At which biaxial strain in the (0001) plane does ReSeS (P-3m1) have a density of states near the Fermi level of 0.65 states/eV per atom, to within 0.01 states/eV per atom? We address this with PBE+D3(BJ) calculations in VASP. Only the settings 0, +1, +2 and +3 % were available for the runs.

At +1 %, the calculation yields 0.60 states/eV per atom. This is too low. One run does not show which direction to go, so a second run is made at 0 %. It gives 0.57 states/eV per atom. Fitting a straight line to the last two runs points to about +2.7 %. We take +3 % as the nearest option. The result is 0.71 states/eV per atom. The last two runs suggest, on a straight line, a setting of about +1.7 %. The closest available choice is +2 %, which gives 0.65 states/eV per atom. The result is within the tolerance. No further runs are needed.